To find the biaxial strain in the (001) plane at which the mean nearest-neighbour distance of Al2CoPt (P4/mmm) comes to 2.552 Å (within 0.001 Å), I did a series of CHGNet 0.3.0 calculations with the chgnet package. Runs are possible at -1, 0, +1 and +2 % and at no setting in between.

The run at -1 % came first, with 2.529 Å. With the current value too low, and given that stretching a crystal usually moves its atoms apart, the sensible next step was +1 %. It produced 2.544 Å. Going by a straight line through the last two points, about +2.1 % should hit the target. The nearest setting, +2 %, gave 2.552 Å. This lands close enough to the target of 2.552 Å, and the search ended after three runs.